Determination of the biaxial strain in the (001) plane that gives SrTi2PbO6 (P4/mmm) a specified density

The task is to determine the biaxial strain in the (001) plane at which the density of SrTi2PbO6 (P4/mmm) reaches 6.849 g/cm³, within 0.020 g/cm³. This is addressed by calculations with LDA in VASP 6.6.1. Calculations are available only at the following settings: -2, -1, 0, +1 and +2 %.

At 0 %, the initial run gives 6.944 g/cm³. The value so far is too high. Since stretching a crystal usually lowers its density, the next run uses +2 %, which gives 6.759 g/cm³. From a straight line through the previous two points, the target should be reached at roughly +1.0 %. The next run, at +1 %, gives 6.851 g/cm³. This is within the tolerance of the target, and the search ends.